Calculations with LDA in GPAW, one candidate at a time, should find which of 12 crystals of three elements has a mean nearest-neighbour distance of 2.58 Å within 0.02 Å. The known mean atomic mass of all candidates appears in the following table.

| candidate | structure | mean atomic mass (u) |
|---|---|---|
| Sc3SnB | Pm-3m | 52.9 |
| Ru2SiGe | P2_1 | 75.7 |
| CeBC | I4mm | 54.3 |
| CuBSe2 | P3m1 | 58.1 |
| WSiGe | Cm | 94.9 |
| TiAlRu2 | Heusler | 69.2 |
| LiAg2Sb | Heusler | 86.1 |
| ZnHgSe2 | P6_3mc | 106.0 |
| Co2NiS4 | spinel | 43.5 |
| ZrHfO4 | I-4m2 | 55.6 |
| Cd4TeSe3 | Cm | 101.8 |
| In2AsP | P3m1 | 83.9 |

To choose among the candidates, the search uses what earlier results show for crystals of three elements, namely that a higher mean atomic mass mostly comes with a larger mean nearest-neighbour distance. The search starts with Sc3SnB, whose mean nearest-neighbour distance comes out as 2.46 Å. A higher mean atomic mass should raise the value, so we try CuBSe2 (58.1 u) and find 2.09 Å. Against the rule of thumb, CuBSe2 takes us further from the target. The mean atomic mass does not decide the outcome alone. A higher mean atomic mass should raise the value, so we try WSiGe (94.9 u) and find 2.59 Å. With this result, the search has found the crystal it needs.